Setting the volume per atom of Hf3CN2 (P-3m1) by strain along [0001] under uniaxial stress

The goal is the strain along [0001] under uniaxial stress at which Hf3CN2 (P-3m1) has a volume per atom of 11.539 Å³, to within 0.010 Å³. Each run uses LDA in VASP. The available settings are -2, -1, 0, +1 and +2 %. No others can be computed.

At +1 %, the result is 11.488 Å³. So far the result is too low. We know that stretching a crystal usually gives it more volume. That points to +2 %, which gives 11.541 Å³. That is within the tolerance, so no further run is needed. Total: two runs.